For SiC (wurtzite), the question was at which biaxial strain in the (10-10) plane its density would equal 3.189 g/cm³, within 0.010 g/cm³. It was answered with PBE calculations run in CP2K 2026.2. No runs were possible at settings other than 0, +1.5, +3 and +4.5 %.

The first run, at +3 %, gave 3.023 g/cm³. At this point the result was too low. It is known that stretching a crystal usually lowers its density, so the search moved to +1.5 %. This gave 3.102 g/cm³. From the last two runs, a linear estimate placed the target near -0.2 %. The closest setting that could be used was 0 %, where the value was 3.183 g/cm³. The result matched the target of 3.189 g/cm³ within the tolerance, and no further runs were made.